## Finding the pressure that gives Al7As2P3N2 (Cm) a desired lattice parameter a

Calculations with LDA in CP2K 2026.2 are used to determine the pressure at which Al7As2P3N2 (Cm) reaches a lattice parameter a of 12.009 Å, allowing a deviation of 0.010 Å. Calculations are available only at 0, 1.5, 3 and 6 GPa, so the answer can be given only in terms of these settings.

At 0 GPa, the initial run produces 12.064 Å. The present value is too high. Given that pressure usually shortens the lattice parameters, the appropriate step is towards 1.5 GPa, and the run at that setting returned 12.011 Å. The result is thus within the tolerance, which concludes the search after two runs.